Our goal is a Fermi velocity of 6.6 ×10⁵ m/s, within 0.3 ×10⁵ m/s, among 9 crystals of space group C2/m. We run LDA in CP2K 2026.2 on one candidate at a time. For each candidate, the mean nearest-neighbour distance is known from previous calculations:

| candidate | mean nearest-neighbour distance (Å) |
|---|---|
| MnFe3 | 2.3943 |
| Al3Cu | 2.6225 |
| InAs | 2.9609 |
| InSb | 3.1700 |
| NaNiO2 | 1.9843 |
| GaInSbAs | 2.7984 |
| Al3Ni | 2.5284 |
| GaInSbP | 2.7485 |
| Se | 2.6969 |

The choice is guided by what earlier results show for crystals of space group C2/m: where the mean nearest-neighbour distance is larger, the Fermi velocity is mostly higher as well. For Se, the first crystal we try, the result is 7.0 ×10⁵ m/s. That is too high, so we move to a crystal with a smaller mean nearest-neighbour distance: Al3Cu, at 2.6225 Å. It gives 11.3 ×10⁵ m/s. The result for Al3Cu breaks the rule of thumb, a reminder that the mean nearest-neighbour distance is not the only factor. The search continues. We are above the target. The next crystal, MnFe3, has a smaller mean nearest-neighbour distance (2.3943 Å) and gives 3.0 ×10⁵ m/s. The last two results give a linear estimate of about 2.4933 Å for the mean nearest-neighbour distance. Of the crystals still left, Al3Ni is closest at 2.5284 Å. Its result is 6.6 ×10⁵ m/s. With this result, the crystal we were after has been found.